Using Quantum ESPRESSO with WC, we search for the biaxial strain in the (110) plane at which the minimum direct gap of Ba2ZrTiO6 (P4mm) equals 2.519 eV within 0.006 eV. The crystal structures had been relaxed with PBEsol before these calculations were carried out. The runs are restricted to -3, -2, -1 and 0 %, and no other settings can be used.

At 0 %, the first calculation gives 2.494 eV. At the extreme setting the value is too low. With no setting further out to try, the search has to continue on the opposite side, and -1 % is the next candidate. Its result is 2.518 eV. This meets the target: at -1 %, the result is 2.518 eV. The search took two runs.